Search over biaxial strain in the (100) plane for a set mean nearest-neighbour distance of TiSi3O8 (Cmmm)

The question is which biaxial strain in the (100) plane brings the mean nearest-neighbour distance of TiSi3O8 (Cmmm) to 1.831 Å, within 0.001 Å. Calculations with rigid-ion Morse in LAMMPS answer it. The available settings are -2.4, -1.6, -0.8 and 0 %. No others can be run.

Starting at 0 % yields 1.833 Å.

The value so far is too high. It is known that stretching a crystal usually moves its atoms apart. This points to -0.8 %. The run there gave 1.831 Å. The result lies within the tolerance. No further runs are needed.